I ask at which share of Si replaced by Sn the entropy at 298 K of Mg2Si (antifluorite) reaches 33.2 J/(K·mol of atoms), within 0.5 J/(K·mol of atoms), and answer this with PET-OMAD-S calculations in UPET. The settings available to me were 0, 25, 50, 75 and 100 %, and I have no results in between.

My first run, at 25 %, gives 28.3 J/(K·mol of atoms). The value lies below the target. With only one point I cannot tell the direction, so I try 50 % next and obtain 30.8 J/(K·mol of atoms).

A straight line through the last two runs reaches the target at about 74 %. The nearest available setting is 75 %, which gives 33.2 J/(K·mol of atoms). This is close enough to 33.2 J/(K·mol of atoms) to meet the tolerance, and I stopped there.